Sought is a crystal among 10 crystals of space group I-42m whose density is 4.8 g/cm³ (within 0.1 g/cm³). Candidates are calculated one after the other with PET-OMat-S, using UPET.

The mean atomic mass is already known for each candidate and is listed below.

<table>
<tr><th>candidate</th><th>mean atomic mass (u)</th></tr>
<tr><td>MnCu2SnTe4</td><td>101.39</td></tr>
<tr><td>ScZn2CuSe4</td><td>69.39</td></tr>
<tr><td>Zn2InCuSe4</td><td>78.13</td></tr>
<tr><td>Ga4As3P</td><td>66.83</td></tr>
<tr><td>ZnCu2PbTe4</td><td>113.76</td></tr>
<tr><td>Al2GaAsN4</td><td>31.83</td></tr>
<tr><td>ZnGa2GeN4</td><td>41.69</td></tr>
<tr><td>La4Mn3FeSi4</td><td>74.05</td></tr>
<tr><td>MnCu2SnSe4</td><td>77.08</td></tr>
<tr><td>MnCu2SnS4</td><td>53.62</td></tr>
</table>

The candidates were chosen with the help of a trend seen in earlier results for crystals of space group I-42m: where the mean atomic mass is higher, the density is mostly higher as well. The search is started with Zn2InCuSe4. Its density is found to be 5.3 g/cm³. Too high a value is found, so the search moves to a lower mean atomic mass. For Ga4As3P, with 66.83 u, 4.8 g/cm³ is obtained. This crystal matches the target of 4.8 g/cm³ within the tolerance and is taken as the result of the search.